Which of 9 crystals that contain gallium has a band gap of 0.650 eV, within 0.070 eV? Candidates are calculated one after another with SCAN, run in VASP 6.6.1. The candidates and their mean nearest-neighbour distance, taken from earlier calculations:

| candidate | structure | mean nearest-neighbour distance (Å) |
|---|---|---|
| GaSbN2 | P3m1 | 2.0141 |
| SrGa2Ir3 | P6/mmm | 2.6269 |
| Sc3Al3Ga2N8 | Pm | 1.9311 |
| GaIn5As6 | P-4m2 | 2.5976 |
| Zr2GaSb3 | P-4m2 | 2.9035 |
| NaGaTe2 | I-42d | 2.7447 |
| NbGaFe2 | Heusler | 2.5442 |
| GaIn3P4 | Pm | 2.4560 |
| Sc3Al3Ga2Pt | P-62m | 2.6599 |

The choice was guided by earlier results for crystals that contain gallium: where the mean nearest-neighbour distance is larger, the band gap is mostly smaller.

The search starts with GaIn3P4, for which a band gap of 0.999 eV is obtained. To bring the result down, NbGaFe2 is calculated next, with a larger mean nearest-neighbour distance of 2.5442 Å. It gives 0.603 eV. This crystal is the one sought, and the search ends.